Selecting among point defects in crystals that contain tin by their changes in volume per atom

Among 13 point defects in crystals that contain tin, I look for a change in volume per atom of -2.52 % within 0.20 %. Each candidate is calculated in turn with PBE+D3(BJ) in VASP 6.6.1. From earlier calculations, I have the following values of distance to the site's neighbours for the candidates.

| candidate | crystal structure | defect | mean distance to neighbours (Å) |
|---|---|---|---|
| PtSnS4 | P2/m | Te-doped, cell of 24 atoms | 2.8003 |
| PtSn2Se2S4 | P3m1 | 25% Sb | 2.6158 |
| ZrSnTe4 | P-3m1 | Nb-doped, cell of 24 atoms | 2.7857 |
| TiSn3Se4S4 | P3m1 | Al-doped, cell of 36 atoms | 2.5601 |
| TiSnSeS3 | P3m1 | Ga-doped, cell of 24 atoms | 2.4650 |
| HfSnSe3S | P3m1 | Te-doped, cell of 24 atoms | 2.8708 |
| SnSeS | C2/m | 25% Nb | 2.5669 |
| TiSn2Se5S | P3m1 | Cl-doped, cell of 36 atoms | 2.7528 |
| NbSn3Se2S6 | P-3m1 | Br-doped, cell of 36 atoms | 2.8677 |
| TiSn2SeS5 | P3m1 | As-doped, cell of 36 atoms | 2.7082 |
| SnPbO2 | P4/nmm | 12.5% N, +1.6% biaxial strain in the (001) plane | 2.2905 |
| Hf2Sn3Se3S7 | P3m1 | 14.3% P | 2.6117 |
| Sn3SeS5 | P3m1 | 20% Sb | 3.0681 |

For point defects in crystals that contain tin, earlier results indicate that the change in volume per atom is mostly larger where the distance to the site's neighbours is larger. This guides my choice. For the first candidate, Te-doped HfSnSe3S, the calculation gives 3.26 %. Since the value is too high, the next candidate should have a smaller distance to the site's neighbours. I take Ga-doped TiSnSeS3 (2.4650 Å), which yields -4.01 %. A straight line through the last two results puts the target at a distance to the site's neighbours of about 2.5482 Å. Of the remaining candidates, Al-doped TiSn3Se4S4 (2.5601 Å) comes closest and gives -2.37 %. This crystal is the one sought, as its value is close enough to -2.52 % to meet the tolerance.